# Finding the biaxial strain in the (0001) plane that gives Zr3Si3N8 (R3) a target effective electron mass

The question is at which biaxial strain in the (0001) plane the effective electron mass of Zr3Si3N8 (R3) reaches 1.11 mₑ, within 0.01 mₑ. I answered it with PBEsol calculations in VASP. For this I'm restricted to runs at -2.4, -1.2, 0, +1.2 and +2.4 %.

I started at 0 % and got 1.05 mₑ. That is too low, and one run doesn't tell me which way to go, so I made a second run at +1.2 %. It gives 0.97 mₑ. The straight line through the last two results hits the target around -0.9 %. The closest setting is -1.2 %, and that gives 1.11 mₑ. This is close enough to 1.11 mₑ, so no further runs were needed.

Here are all the runs I just described, in the order I made them:

```
strain (%)  electron mass (mₑ)
0                         1.05
1.2                       0.97
-1.2                      1.11
```